Using PBE in Quantum ESPRESSO, we will calculate the minimum direct gap of 9 crystals that contain cadmium one by one until we find one at 1.88 eV, allowing a deviation of 0.06 eV. Here is the volume per atom of every candidate, taken from earlier calculations:

| candidate | structure | volume per atom (Å³) |
|---|---|---|
| BeCd2HgTe4 | Pm | 32.600 |
| Cd2HgS3 | P3m1 | 26.420 |
| MgZnCd2S4 | I-4 | 23.732 |
| ZnCd3S4 | P-4m2 | 24.505 |
| MgCdPb2O4 | Pm | 19.622 |
| Zn2CdHgTe4 | P-42m | 32.917 |
| Mg2Cd2Te2SeS | Pmm2 | 30.623 |
| Mg3Zn2CdS6 | P3m1 | 22.549 |
| ZnCd3Te4 | P-43m | 34.577 |

Here a trend helps: among crystals that contain cadmium, a larger volume per atom mostly goes with a smaller minimum direct gap, according to earlier results. This guides which candidate to try next.

We begin with Mg2Cd2Te2SeS. Its calculated minimum direct gap is 1.08 eV. This is too low, so a crystal with a smaller volume per atom is taken next: ZnCd3S4, with 24.505 Å³. It gives 1.14 eV. That falls short, so the next candidate is Mg3Zn2CdS6, with a smaller volume per atom of 22.549 Å³. Its result is 1.90 eV. This crystal matches the target, which ends the search after three runs.